For SrHgPBr (Pmm2), the aim is a band gap of 0.93 eV, within 0.01 eV. The question is what strain along [001] under uniaxial stress gets there, and PBE calculations in VASP 6.6.1 answer it. The calculations can only be run at a fixed set of settings: -2, -1, 0, +1 and +2 %.

A first calculation is made at 0 %. It returns 0.87 eV. The value is below the target. With a single point the direction is unclear, so the next run is at -2 %, giving 0.73 eV. A straight line through the last two runs reaches the target at about +0.9 %. The nearest available setting is +1 %, which gives 0.93 eV. That meets the target within the tolerance, so no further runs are needed.

All the runs mentioned so far appear in the table below, listed in the order in which they were made.

```
strain (%)  band gap (eV)
0                    0.87
-2                   0.73
1                    0.93
```